Search over pressure for the minimum direct gap of SnSiO4 (R-3m)

The pressure giving SnSiO4 (R-3m) a minimum direct gap of 3.128 eV (within 0.030 eV) is sought. Each run uses PBEsol in VASP 6.6.1. Runs are available only at 0, 2, 4 and 8 GPa.

Start at 0 GPa. Result: 2.774 eV.

Result of the first run is below the target. That run already sat at the limit of the range, so the search can only move one way. 2 GPa gives 2.958 eV.

Estimate by straight line: 3.8 GPa. Next run at 4 GPa: 3.125 eV.

4 GPa gives 3.125 eV, which meets the target of 3.128 eV. Three runs in total.